# Searching among crystals of space group R-3m for a crystal with a chosen formation energy

Which of 13 crystals of space group R-3m has a formation energy of −0.4211 eV/atom, to within 0.0700 eV/atom? The formation energy is calculated for one candidate after another with PBEsol in VASP. Below, each candidate is listed with its known mean atomic mass.

```
candidate,mean atomic mass (u)
LiScS2,29
Rb2LiInCl6,51
NiPd,83
TiNbAl3Co3,50
Nb4C3,58
In4Se3,99
FeCoS2,45
Al2PCl,30
Y2Zn17,68
MnB2,26
ScInCu2O4,44
Ga2Cu3,66
HgZnTe2,130
```

The choice of candidates draws on earlier results for crystals of space group R-3m, in which those with a higher mean atomic mass mostly show a higher formation energy.

The first candidate is Al2PCl, with a formation energy of −0.3264 eV/atom. Since the result is too high, MnB2 is chosen next for its lower mean atomic mass of 26 u, and it gives −0.3798 eV/atom. This crystal is the one that was looked for, and the search ends here.